Na2YAuCl6 (Fm-3m): density against pressure

Calculations with PET-OMat-S in UPET 0.3.1 are used to find a suitable pressure for Na2YAuCl6 (Fm-3m). The target is a density of 3.0 g/cm³. The tolerance is 0.1 g/cm³. Only the settings 0, 2, 4 and 6 GPa are available for runs.

The first run is at 6 GPa. It gives 3.5 g/cm³.

The value so far is too high. Since pressure raises the density, the next setting is taken from the side this points to. That setting is 2 GPa. It gives 3.2 g/cm³.

A linear estimate from the last two runs puts the target near -0.7 GPa. The closest setting that can be used is 0 GPa. It gives 3.0 g/cm³.

This value lies within the tolerance. The search is complete after three runs.